Selection from crystals of two elements by band gap

Among 8 crystals of two elements, one with a band gap of 1.287 eV to within 0.060 eV was sought. Candidates were calculated one at a time with RPBE+D3 in VASP 6.6.1. Structural relaxation had been carried out separately with PBE, prior to the calculations reported here. Each candidate's mean atomic mass, known before the search, is shown below.

```
candidate    structure  mean atomic mass (u)
La2O3            P-3m1                    65
CdTe          wurtzite                   120
Ge5Pb             C2/m                    95
ZnTe          wurtzite                    96
GaN           wurtzite                    42
ZnS             P6_3mc                    49
CdS        zinc blende                    72
TeO3              Pnma                    44
```

Among crystals of two elements, a higher mean atomic mass has mostly gone with a smaller band gap in earlier results, and the choice of candidates follows this trend.

To begin, La2O3 is taken, giving a band gap of 3.913 eV.

The value lies above the target. The search therefore moves to CdTe, whose mean atomic mass of 120 u is higher, and obtains 0.758 eV.

Since the value is below the target, the next choice is ZnTe, whose mean atomic mass is lower at 96 u. The result is 1.269 eV.

Because this result lies within the tolerance, this crystal is the one sought, identified after three runs.